Tuning the strain normal to the plane of Cu2ZnSnSe4 (I-42m) by biaxial strain in the (001) plane

This search concerned the biaxial strain in the (001) plane needed for Cu2ZnSnSe4 (I-42m) to reach a strain normal to the plane of -2.144 %, within 0.200 %. The strain normal to the plane was calculated with SevenNet-0, using SevenNet 0.13.0. The calculations were restricted to the settings -1.6, -0.8, +0.8 and +1.6 %, and no other values were accessible.

The first run, at -0.8 %, gave 1.087 %.
The value so far was too high. Since a crystal that is stretched in a plane usually gets thinner across it, the next run used +0.8 %, which gave -1.130 %.
A linear estimate from the last two runs put the target at about +1.53 %, so the next run was made at the nearest available setting, +1.6 %. It gave -2.243 %.
The result lay within the tolerance of the target, so the search for -2.144 % was complete after three runs.